**Locating the pressure that yields a desired lattice parameter a for VWO5 (I4mm)**

This section locates the pressure at which the calculated lattice parameter a of VWO5 (I4mm) equals 5.231 Å, within 0.002 Å. All runs use MACE-MPA-0 in MACE. No setting other than 0, 3, 6 and 12 GPa can be sampled.

The search begins at 0 GPa, with a result of 5.247 Å.

The value obtained so far is too high. It is known that pressure usually shortens the lattice parameters, so the search moves to 3 GPa and obtains 5.232 Å.

The search is complete after two runs, since this value matches the target within the tolerance.